A search among crystals that contain sulfur for a chosen minimum direct gap

The task is to identify, from 12 crystals that contain sulfur, a crystal whose minimum direct gap equals 1.54 eV within 0.10 eV. I proceed candidate by candidate, calculating the minimum direct gap with PBEsol in FLEUR. The crystal structures used here had previously been relaxed with r2SCAN. The candidates and their known mean atomic masses are as follows.

```
candidate,mean atomic mass (u)
Au2S (Pn-3m),142
Pb7SeS6 (C2/m),123
Li2ScSbS4 (C2/m),39
PtS (P4_2/mmc),114
LiYS2 (I-42d),40
LaCuSO (P4/nmm),63
Mg5ZnS6 (C2/m),32
KInS2 (R-3m),55
NbCu3Se2S2 (Cmm2),63
Pb2SeS (Pmn2_1),131
Ca2SeS (R-3m),48
CdAgAuSiS4 (I-4),72
```

In earlier results for crystals that contain sulfur, the mean atomic mass and the minimum direct gap have mostly moved in opposite directions, a higher mean atomic mass going with a smaller minimum direct gap. I follow this trend in picking the next candidate. I began with PtS, for which the minimum direct gap comes out as 0.42 eV. This is too low, so I turned to a crystal with a lower mean atomic mass: CdAgAuSiS4, whose mean atomic mass is 72 u. It gives 0.57 eV. The result is below the target. Moving to a lower mean atomic mass, I took Mg5ZnS6, at 32 u, which gives 2.12 eV. On a linear estimate, the target corresponds to a mean atomic mass of about 47 u. Among the candidates not yet tried, Ca2SeS is closest with 48 u. Its result is 2.84 eV. The result for Ca2SeS does not follow the rule of thumb and lies further from the target. The mean atomic mass is therefore not the only factor, and I continue. Since the value exceeds the target, the next candidate should have a higher mean atomic mass. I chose LaCuSO (63 u) and obtained 1.57 eV. This is the crystal I was looking for, so the search ends here, after five runs.